## The surface energy of films with (100) faces that contain molybdenum and the closest match to a target

The task is to find, among 8 films with (100) faces that contain molybdenum, one with a surface energy of 3.93 J/m² within 0.10 J/m². Candidates are calculated one by one with LDA in VASP. The mean nearest-neighbour distance of each candidate is known from earlier calculations and is listed below.

| candidate | crystal structure | film | mean nearest-neighbour distance (Å) |
|---|---|---|---|
| Ti3MoN2(100) | Imm2 | 4.1 Å | 2.018 |
| WMoSi4(100) | C2/m | 3.9 Å | 2.480 |
| CaMoS2Cl(100) | I-4m2 | 7.6 Å | 2.406 |
| Li3AlMo2O6(100) | C2/m | 13.5 Å | 1.932 |
| WMoN2(100) | Pnnm | 4.9 Å | 2.067 |
| W3Mo2(100) | C2/m | 6.4 Å | 2.585 |
| TaWMo(100) | Fmm2 | 6.3 Å | 2.574 |
| MoSnO4(100) | Cmmm | 6.6 Å | 1.966 |

Earlier results for films with (100) faces that contain molybdenum show that those with a larger mean nearest-neighbour distance mostly have a higher surface energy. This guides the choice among the candidates. For the first candidate, MoSnO4(100), the surface energy comes out as 0.82 J/m². The result is too low. A crystal with a larger mean nearest-neighbour distance follows, W3Mo2(100) at 2.585 Å, and gives 3.93 J/m². This is the crystal that was looked for, and the search stops here.